Here the strain along a shortest lattice vector under uniaxial stress is varied until the mean nearest-neighbour distance of AlBN2 (single layer) lies within 0.001 Å of 1.541 Å. Every run uses PBEsol and the program Quantum ESPRESSO 7.5. We are restricted to the settings 0, +1.5, +3 and +6 %, since runs are possible at these and at no others.

At 0 % the calculation gives 1.535 Å.
Our value is too low at this stage. Since stretching a crystal usually moves its atoms apart, the next setting to try is +3 %, and it gives 1.547 Å.
A linear estimate from the last two runs puts the target at roughly +1.5 %. The nearest setting we can use is +1.5 %, and there the result is 1.541 Å.
This lies within the tolerance, so we are finished after three runs.